Identifying which of the crystals that contain molybdenum meets a set formation energy

Among 8 crystals that contain molybdenum, a crystal with a formation energy of -0.28 eV/atom, within 0.04 eV/atom, was sought. Candidates were calculated one after another using PBEsol in Quantum ESPRESSO.

For each candidate, volume per atom was available from earlier calculations and is shown here.

| candidate | volume per atom (Å³) |
|---|---|
| TaMoN (P4/nmm) | 12.1 |
| ZrMoP (P-62m) | 15.6 |
| MoP4 (C2/c) | 15.9 |
| NbWMo5 (Fmm2) | 15.6 |
| GaMoAs (I4mm) | 14.9 |
| ZrMoN2 (Pmm2) | 10.8 |
| Ta2Nb2VMoN6 (P-6) | 10.7 |
| CaMoO4 (I4_1/a) | 12.7 |

In earlier results for crystals that contain molybdenum, a higher formation energy was mostly found where the volume per atom was larger. This trend guided the search.

For the first candidate, NbWMo5, the calculated formation energy was -0.03 eV/atom. Since the last result exceeded the target, GaMoAs was tried next, as its volume per atom of 14.9 Å³ was smaller. It gave -0.26 eV/atom. The candidate GaMoAs gave -0.26 eV/atom, which met the target, and the search stopped after two runs.